Sought here is the strain along [010] under uniaxial stress at which PdTeSe (C2/m) attains a transverse strain of 0.61 %, within 0.06 %, as calculated with PET-OMat-S in UPET. Only the following settings are available for the runs: -1.5, -0.75, +0.75 and +1.5 %.

Starting at +0.75 %, the calculation yields -0.25 %. Because a crystal that is stretched in one direction usually shrinks across it, a value that is too low calls for a move toward -0.75 %. The run there gives 0.27 %.

According to a straight line through the last two runs, about -1.73 % should meet the target. The run at -1.5 %, the closest setting, gives 0.58 %. This lies within the tolerance, and the search ends here.